Using HSE06 in VASP, we search for the thickness of a film with (110) faces at which the electron affinity of AlSb (zinc blende) equals 4.768 eV within 0.040 eV. The crystal structures had been relaxed with PBE before these calculations. Keep in mind that runs exist for 6.6, 11, 15.4 and 19.8 Å only.

At 15.4 Å, the first calculation gives 4.029 eV.
The value lies below the target, and one run alone does not show the direction. So we also calculate at 11 Å and get 4.088 eV.
The result moved the right way without reaching the target. A run further on, at 6.6 Å, gives 4.755 eV.
We are within the tolerance now, so the search stops here after three runs.